I looked for the pressure at which Ba (bcc) has a volume per atom of 47.54 Å³, within 1.00 Å³. The runs used PBEsol in CP2K 2026.2. Keep in mind that the settings are limited to 0, 1.5, 3, 4.5 and 6 GPa.

I began with a run at 0 GPa. It came out at 60.39 Å³. The value so far is too high. We know that pressure lowers the volume per atom. So I tried 3 GPa next. It gives 46.98 Å³.

This lies within the tolerance of the target. The search took two runs. Interpolating between runs, exactly 47.54 Å³ would be reached at about 2.87 GPa.